Calculations with PET-OMAD-S, run in UPET 0.3.1, are used to find the biaxial strain in the (001) plane that brings the volume per atom of NiGe (Pnma) to 13.04 Å³, allowing 0.01 Å³ either way. The calculations can only be run at a fixed set of settings, however: -0.8, 0, +0.8 and +1.6 %.

We begin at +1.6 %, which yields 13.26 Å³. At this point the value is too high. It is well established that stretching a crystal usually gives it more volume, so +0.8 % is the sensible next step. It gives 13.18 Å³. Drawing a straight line through the two most recent results puts the target near -0.60 %. We run at -0.8 %, the closest setting on offer, and get 13.03 Å³. That lies within the tolerance, and no further runs are needed.